We have 13 crystals of space group R3m and want one whose Young's modulus is 105.3 GPa, plus or minus 9.0 GPa. One candidate at a time, we calculate it with PET-OMat-S+D3(BJ) in UPET. Each candidate's mean nearest-neighbour distance is already known from earlier calculations, and the table shows them.

```
candidate   mean nearest-neighbour distance (Å)
Mg2AsI                                   2.6032
MgHgTe2                                  2.7934
ScInN2                                   2.1134
KLaBrN                                   2.7722
Mg2AsBr                                  2.5558
Mg2AsCl                                  2.5282
TaCu3Te3Se                               2.4883
Ti2GaNi2P                                2.3569
Bi2TeSeS                                 2.9442
Y2Sc3In2N7                               2.2995
ScAsTeSe2                                2.7155
HgZnTe2                                  2.7076
YScIn2N4                                 2.3170
```

The choice is guided by earlier results for crystals of space group R3m, in which a larger mean nearest-neighbour distance mostly came with a lower Young's modulus.

The first candidate is Mg2AsCl, which gives 24.3 GPa. We're under the target, so the next candidate should have a smaller mean nearest-neighbour distance. YScIn2N4 has 2.3170 Å, and it comes out at 257.1 GPa. Fitting a straight line through the last two results gives a mean nearest-neighbour distance near 2.4547 Å. We pick TaCu3Te3Se, at 2.4883 Å, the nearest one left, and get 58.1 GPa. A linear estimate from the last two results points to a mean nearest-neighbour distance of roughly 2.4477 Å. So we take Ti2GaNi2P, whose mean nearest-neighbour distance is 2.3569 Å, and get 210.4 GPa. Think of it as an interval on the number line, from 2.3569 Å to 2.4883 Å. That's where the mean nearest-neighbour distance ought to be, given the results and the rule behind the search. Every untried candidate lies outside it. The nearest point we actually reached is TaCu3Te3Se, at 58.1 GPa, so the search ends there.